The aim is to find the share of Si replaced by C at which Si3Ge4Sn3 (R3m) has a density of 5.18 g/cm³, to within 0.07 g/cm³. Calculations use LDA in CP2K. The available settings are 0, 16.7, 50, 83.3 and 100 %. No other settings can be run.

A first calculation at 0 % yields 5.00 g/cm³. The first run used a setting at one end of the range. Its result was too low. Only settings on one side remain, so the next run uses 16.7 %. It gives 5.20 g/cm³. That is close enough to 5.18 g/cm³. No further runs are needed.